# Finding the share of Si replaced by Ti that gives SiO2 (P3_121) the wanted volume per atom

The task here is to find the share of Si replaced by Ti at which SiO2 (P3_121) has a volume per atom of 14.834 Å³, allowing 0.300 Å³ either way. The calculations use PBEsol in VASP. The settings at which I am able to carry out runs are 0, 33.3, 66.7 and 100 %.

At 100 % the calculation gives 19.693 Å³. My first run used a setting at the end of the range, and its value came out too high. Only settings on one side remain, so I try 33.3 % next, which gives 14.747 Å³. That meets the tolerance, and the search is complete. To hit 14.834 Å³ exactly, interpolation between the runs points to about 34.5 %.